Here we search for the share of N replaced by P that gives Ge3Sn3N8 (P-6) an elastic constant C44 of 13.94 GPa, to within 0.90 GPa. The calculations are done with PET-MAD-S 1.6, using UPET. Only the following settings are open to us for calculations: 25, 62.5, 75 and 100 %. Any answer must come from one of these.

We begin at 25 %. This first run gives 31.99 GPa.

A value that is too high at an extreme setting narrows the search a good deal: only the settings on one side are left. Following this, we move on to 75 %. The calculation gives 21.11 GPa.

That step helped, but the target is still ahead. We continue in the same direction to 100 %, which gives 14.40 GPa.

We have reached 13.94 GPa within the tolerance, and the search ends here.

Here is a summary of each run in this example, in the same order as they were carried out.

```
share replaced (%)  C44 (GPa)
25                      31.99
75                      21.11
100                     14.40
```